This record covers a search among 9 crystals of space group P4/mmm that contain oxygen for a maximum zone-centre phonon frequency without LO shift of 778 cm⁻¹ within 10 cm⁻¹. The maximum zone-centre phonon frequency without LO shift of each candidate was calculated individually, using PBE in VASP.

Earlier calculations had given the following values of bulk modulus for the candidates.

```
candidate   bulk modulus (GPa)
Ca2ZrHfO6                  162
Ba2Sn3PbO9                 138
Mg2ZrTiO6                  167
HfAl2GeO6                  201
LiAgO                       77
NaLaHf2O6                  168
Ba2TiTaO6                  163
Sr2ZrPbO6                  132
Ba2SrHf3O9                 160
```

The candidates were ordered using a trend found in earlier results for crystals of space group P4/mmm that contain oxygen: those with a higher bulk modulus mostly had a higher maximum zone-centre phonon frequency without LO shift.

The initial candidate, LiAgO, yielded a maximum zone-centre phonon frequency without LO shift of 541 cm⁻¹.

Too low. The next candidate, Ba2SrHf3O9, had a higher bulk modulus (160 GPa) and gave 757 cm⁻¹.

By linear estimate, the target corresponded to a bulk modulus of about 168 GPa. NaLaHf2O6 was the closest remaining match at 168 GPa and gave 776 cm⁻¹.

This crystal satisfied the criterion, and the search was closed.